### Search for a target Young's modulus among crystals that contain cobalt

Among 12 crystals that contain cobalt, I want the one whose Young's modulus comes to 103.58 GPa within 8.00 GPa. The Young's modulus is calculated with MACE-MPA-0 in MACE, candidate by candidate. Table of volume per atom for the candidates, taken from earlier calculations:

| candidate | structure | volume per atom (Å³) |
|---|---|---|
| Al2CoCu2 | Imm2 | 12.7 |
| CoAuSn2 | P-3m1 | 19.8 |
| CoNiCu | C2 | 11.3 |
| Nb3Co3Ru5Mo | Pmm2 | 14.3 |
| Al2CoNi3 | P4mm | 11.6 |
| Al2FeCo | Heusler | 11.6 |
| GaInCo2Cu2 | P-6m2 | 13.5 |
| VCoSi | half-Heusler | 13.6 |
| CoCuS2 | R-3m | 16.0 |
| CoCu | R-3m | 11.4 |
| NbCo2Rh | P4/mmm | 13.1 |
| Al7Co2Ni5 | P2/m | 11.9 |

For crystals that contain cobalt, earlier results suggest that the Young's modulus is mostly lower where the volume per atom is larger. I pick candidates on that basis.

First candidate: Al2CoCu2. Its Young's modulus comes out as 119.03 GPa. Too high, so next a crystal with a larger volume per atom: NbCo2Rh, at 13.1 Å³. It gives 291.95 GPa. The result for NbCo2Rh moved away from the target, against the rule of thumb, so volume per atom is not all that counts. I carry on. Since the value is too high, I pick CoAuSn2, whose volume per atom is larger at 19.8 Å³. Result: 103.31 GPa. This is the crystal I was looking for, and the search ends after three runs.